We want the strain along [0001] under uniaxial stress at which WMoS4 (P-6m2) has a band gap of 1.36 eV, give or take 0.01 eV. The runs below use HSE06@PBE in GPAW. The crystal structures were relaxed beforehand with PBE+D3(BJ), not with the method used for these values. You can't pick an arbitrary value here. Runs are possible only at 0, +1.2, +2.4 and +3.6 %.

I started at 0 %, which gives 1.29 eV. Too low on the first try, and that try was already at one end of the range. So the remaining candidates all lie on one side, and the next run uses +2.4 %, giving 1.43 eV. A linear estimate from the last two runs says about +1.2 %. So the next run is at +1.2 %, the nearest available, giving 1.36 eV. That meets the target within the tolerance, and the search ends here.